On the dependence of the in-plane stress of InPS4 (I-4) on biaxial strain in the (001) plane

Calculations with SevenNet-0, run in SevenNet, are used to locate the biaxial strain in the (001) plane at which the in-plane stress of InPS4 (I-4) comes to -0.16 GPa, with a tolerance of 0.02 GPa. Calculations are available at -2, -1, +1 and +2 % and at no other settings.

The first run, at -1 %, gives -0.09 GPa. So far the result is too high. It is known that more stretching needs more tensile stress, and this points the search toward -2 %. The value there is -0.15 GPa. Here the result agrees with the target of -0.16 GPa to within the tolerance, and the search closes after two runs.